**Picking one of the crystals that contain nitrogen by its mean nearest-neighbour distance**

The goal is to find which of 11 crystals that contain nitrogen has a mean nearest-neighbour distance of 2.2852 Å, within 0.0300 Å. The mean nearest-neighbour distance is calculated with WC in SIESTA, one candidate at a time. The table below shows the known mean atomic mass of each candidate.

```
candidate       structure  mean atomic mass (u)
Ga5InN6                Cm                 45.62
SnNF         half-Heusler                 50.57
InN           zinc blende                 64.41
Si5GeN8             F-43m                 23.22
Al4In2As3N3            Cm                 50.36
CaCN2                R-3m                 20.03
ZnGa6SiN8              Pm                 38.99
Ba2H3NO6            P-62m                 32.31
ScGaN2              P-4m2                 35.67
WMoN2              Pmc2_1                 76.95
Zr2TiMo2N5           R-3m                 49.23
```

Earlier results for crystals that contain nitrogen show a trend. Those with a higher mean atomic mass mostly have a larger mean nearest-neighbour distance. We use this to guide the choice. For the first run, I chose ScGaN2. Its calculated mean nearest-neighbour distance is 2.0163 Å. The result falls short of the target. The next crystal needs a higher mean atomic mass. SnNF fits this with 50.57 u. Its result is 2.2876 Å. The result lies within the tolerance. This crystal is the answer, found after two runs.